## Tuning the strain normal to the plane of Sn2SeS3 (Ima2) by means of the biaxial strain in the (001) plane

At what biaxial strain in the (001) plane does the strain normal to the plane of Sn2SeS3 (Ima2) reach -0.224 %, to within 0.050 %? This is answered with a series of PBE calculations in GPAW. The permitted settings are fixed at -1, -0.5, +0.5 and +1 %, and no other values can be requested.

The first run, at -0.5 %, gives 0.259 %. Because a crystal that is stretched in a plane usually gets thinner across it and the current value is too high, the workflow selects +0.5 % as the next setting. It returns -0.243 %.

With this value inside the tolerance, the workflow finishes. By interpolation, the setting giving exactly -0.224 % is about +0.462 %.